### Adjusting biaxial strain in the (110) plane to reach a target maximum zone-centre phonon frequency without LO shift in RuSn2 (I4/mcm)

Calculations at the PET-OMAD-S level in UPET are used here to find at which biaxial strain in the (110) plane the maximum zone-centre phonon frequency without LO shift of RuSn2 (I4/mcm) equals 219.60 cm⁻¹, within 2.00 cm⁻¹. Runs are possible only at the following settings: -2, -1, 0, +1 and +2 %.

A first run at 0 % comes out at 234.37 cm⁻¹. That is too high, and one run does not show which way to go, so a second run follows at −2 %. It gives 250.20 cm⁻¹. Next, +2 % is chosen as the setting nearest to +1.9 %, where a straight line through the last two runs meets the target. It gives 219.55 cm⁻¹. This lies within the tolerance, so the search ends here.